Using SevenNet-0 in SevenNet 0.13.0, the transverse speed of sound is calculated for one candidate after another, in order to find which of 12 crystals that contain arsenic reaches 1.9 km/s within 0.1 km/s. The table below lists the mean atomic mass of each candidate, which is already known.

<table>
<tr><th>candidate</th><th>structure</th><th>mean atomic mass (u)</th></tr>
<tr><td>AlB4As4N</td><td>R3m</td><td>38</td></tr>
<tr><td>AlGa3Cd4As4S4</td><td>R3m</td><td>70</td></tr>
<tr><td>GaIn3As4</td><td>Pmm2</td><td>89</td></tr>
<tr><td>Al2AsP</td><td>R3m</td><td>40</td></tr>
<tr><td>Al3SbAs2</td><td>Cm</td><td>59</td></tr>
<tr><td>Mg2SiGeAs4</td><td>I-4</td><td>56</td></tr>
<tr><td>Ga5As4P</td><td>Imm2</td><td>68</td></tr>
<tr><td>In6AsP5</td><td>C222</td><td>77</td></tr>
<tr><td>Al2In3AsP4</td><td>Cm</td><td>60</td></tr>
<tr><td>AlIn2As3</td><td>P3m1</td><td>80</td></tr>
<tr><td>In4Sb2AsP</td><td>R3m</td><td>101</td></tr>
<tr><td>Al6Sb2AsP3</td><td>Pm</td><td>48</td></tr>
</table>

The choice is guided by earlier results for crystals that contain arsenic: where the mean atomic mass is higher, the transverse speed of sound mostly takes a smaller value. The first crystal calculated is Al3SbAs2, with a result of 2.6 km/s. The result lies above the target. The next choice is therefore AlIn2As3, whose mean atomic mass of 80 u is higher. Its result is 2.1 km/s. The last two results, joined by a straight line, point to a mean atomic mass of about 88 u. The nearest candidate left is GaIn3As4 (89 u), which gives 1.9 km/s. The search is thus complete: this crystal meets the requirement within the tolerance.